At which number of layers does the band gap of SnSe2 (CdI2 type) come to 0.758 eV, within 0.010 eV? I answered this with PBE+D3(BJ) calculations in Quantum ESPRESSO. Runs can be done at 1, 2, 3 and 4 layers and at no other setting.

I started at 3 layers, which gave 0.636 eV. The result lies below the target, but one run says nothing about the direction, so I added a run at 4 layers. That gave 0.560 eV. The last step went the wrong way, so I tried 2 layers, on the other side. It gave 0.644 eV. The direction was right, but the step was too short, so the next run was at 1 layer. It gave 0.757 eV. Since this lies within the tolerance, no further runs were needed. The search took four runs in total.